Which of 10 crystals that contain vanadium has an entropy at 298 K of 30.6 J/(K·mol of atoms), within 0.8 J/(K·mol of atoms)? The entropy at 298 K is calculated for one candidate at a time, with PBEsol in Quantum ESPRESSO 7.5.

The mean atomic mass is already known for every candidate:

```
candidate             mean atomic mass (u)
VRuSi (half-Heusler)                    60
VN (WC type)                            32
VPt2 (Immm)                            147
Ta2VB6 (R-3m)                           53
VGaO4 (Cmcm)                            31
VMo (CsCl type)                         73
VPd (P4/mmm)                            79
TaV2 (cubic Laves)                      94
TiV2B6 (R-3m)                           24
VMo3 (Fm-3m)                            85
```

Among crystals that contain vanadium, a higher mean atomic mass mostly goes with a higher entropy at 298 K. This is known from earlier results. The search uses it to pick candidates.

The first candidate is VMo3. Its entropy at 298 K comes out as 26.5 J/(K·mol of atoms).

Too low. So the next pick has a higher mean atomic mass. TaV2, with 94 u, gives 30.3 J/(K·mol of atoms).

This is the crystal the search was for. The search ends.